This section determines the biaxial strain in the (010) plane for which Mg3B5C (Amm2) attains a volume per atom of 9.26 Å³, to within 0.04 Å³, using PET-OMAD-S calculations in UPET. It should be kept in mind that the runs are restricted to the settings -2.4, -1.2, 0, +1.2 and +2.4 %.

The initial run is made at 0 % and gives 9.08 Å³.

Stretching a crystal usually gives it more volume, as is known from physics. With the current value too low, this fixes the side on which the next setting lies, and +1.2 % was therefore run. Its result was 9.28 Å³.

This is within the tolerance, and the search ends here after two runs.

An interpolation between the calculated points suggests that the value of 9.26 Å³ itself corresponds to about +1.08 %.